Goal: find the biaxial strain in the (001) plane at which the band gap of SnO2 (Pbcn) reaches 1.99 eV, within 0.01 eV. Calculations with r2SCAN in the unnamed code. We can compute at 0, +0.8, +1.6 and +2.4 %, and at no setting in between.

The starting run, at +1.6 %, yields 1.88 eV. Result too low, direction unknown. At +2.4 %: 1.77 eV.

Drawing a line through the last two results gives about +0.80 %. At +0.8 % the result is 1.99 eV. That meets the target of 1.99 eV within tolerance. Search closed after three runs.

All runs described above are listed below in the order they were made.

```
strain (%),band gap (eV)
1.6,1.88
2.4,1.77
0.8,1.99
```